The aim is to find, among 14 crystals that contain cadmium, one with a minimum direct gap of 3.2 eV (tolerance 0.1 eV). Each candidate is calculated in turn with LAK in VASP. The input structures are PBEsol-relaxed.

Known beforehand for each candidate is its mean atomic mass:

<table>
<tr><th>candidate</th><th>mean atomic mass (u)</th></tr>
<tr><td>Cd2PbS3 (Cmmm)</td><td>88.03</td></tr>
<tr><td>ZnCd2Te3 (Cmc2_1)</td><td>112.17</td></tr>
<tr><td>Mg6Cd2SeS7 (Cm)</td><td>42.13</td></tr>
<tr><td>Cd4Se3S (Pm-3m)</td><td>89.83</td></tr>
<tr><td>CdHg4S5 (R3m)</td><td>107.51</td></tr>
<tr><td>Lu2CdS4 (spinel)</td><td>84.37</td></tr>
<tr><td>Zn2CdHgTe4 (P3m1)</td><td>119.27</td></tr>
<tr><td>CdPb5Te6 (C2/m)</td><td>159.50</td></tr>
<tr><td>Mg3CdF8 (C2/m)</td><td>28.11</td></tr>
<tr><td>Cd2GePbO6 (R3)</td><td>60.06</td></tr>
<tr><td>CdPbTeSe (P3m1)</td><td>131.55</td></tr>
<tr><td>ZnCdSe2 (P3m1)</td><td>83.93</td></tr>
<tr><td>Mg2CdS3 (I-4m2)</td><td>42.87</td></tr>
<tr><td>Cd2SeS (P3m1)</td><td>83.96</td></tr>
</table>

Previous results for crystals that contain cadmium say that a higher mean atomic mass mostly means a smaller minimum direct gap, at least within this group. The search relies on that. The calculated minimum direct gap of CdHg4S5, the first candidate, is 0.4 eV. Too low, so next a crystal with a lower mean atomic mass: Mg6Cd2SeS7 (42.13 u), which gives 3.3 eV. This crystal meets the target within the tolerance. Total: two runs.